Which of 11 crystals of space group P4/mmm has a formation energy of -0.612 eV/atom, to within 0.080 eV/atom? The formation energy is calculated with LDA in SIESTA, one candidate at a time. From earlier calculations, the candidates have the following values of mean nearest-neighbour distance.

| candidate | mean nearest-neighbour distance (Å) |
|---|---|
| NiPd2Sn | 2.73 |
| InMo3 | 2.72 |
| NbFePb2O6 | 2.08 |
| HfTaC2 | 2.24 |
| HfTaGe2 | 2.62 |
| ZrPbSeO2 | 2.36 |
| HfTaSi2 | 2.57 |
| ZrTiN2 | 2.19 |
| SrHfBi2Sb4 | 3.22 |
| ScAlN2 | 2.13 |
| In2AsP | 2.77 |

In earlier results for crystals of space group P4/mmm, the formation energy was mostly higher where the mean nearest-neighbour distance was larger. This rule, limited to crystals of space group P4/mmm, informs the selection.

Starting with InMo3, the result is 0.258 eV/atom.

That is too high, so next comes a crystal with a smaller mean nearest-neighbour distance: ZrPbSeO2, at 2.36 Å. It gives -2.103 eV/atom.

Linear estimate from the last two results: a mean nearest-neighbour distance of about 2.59 Å. The closest remaining candidate is HfTaSi2, at 2.57 Å. It gives -0.352 eV/atom.

The search stops here without a result. The target was -0.612 eV/atom. Going by the rule and the values gathered, the mean nearest-neighbour distance should lie between 2.36 Å and 2.57 Å, yet no candidate still to be tried falls within those bounds. HfTaSi2 came closest, at -0.352 eV/atom.